Which of these 11 crystals that contain boron has a minimum direct gap of 2.0 eV, within 0.2 eV? To answer that, the candidates were calculated one at a time with r2SCAN in VASP. The table below lists the formation energy for each candidate, as known from earlier calculations.

```
candidate        formation energy (eV/atom)
B3AsPN (P3m1)                       -0.1174
Ga2B3P2N3 (Cm)                      -0.4111
GaB2Sb3 (Imm2)                       0.2356
Ga2B3N5 (Cm)                        -0.7969
TlCu2BSe4 (I-4)                     -0.2126
In2B3As5 (Imm2)                      0.0534
MgB2H8 (P4_2nm)                     -0.2215
InBSbAs (R3m)                        0.1190
Al2B3P5 (R3m)                       -0.3254
YGa2BN4 (P3m1)                      -0.5833
AlBSbP (P3m1)                       -0.1515
```

Earlier results for crystals that contain boron show that those with a higher formation energy mostly have a smaller minimum direct gap. That gives a sensible way to choose which candidate to try.

For the first run I took In2B3As5, and the result is 0.5 eV. This is less than the target, which points toward a lower formation energy. TlCu2BSe4, with -0.2126 eV/atom, gives 0.2 eV. This time the rule of thumb failed: TlCu2BSe4 ended up further from the target. Clearly there is more to it than the formation energy, but the search continues. Since the value falls short, the next candidate is YGa2BN4, whose formation energy of -0.5833 eV/atom is lower. The result is 2.1 eV. This is close enough to the target of 2.0 eV, so the search ends here, after three runs.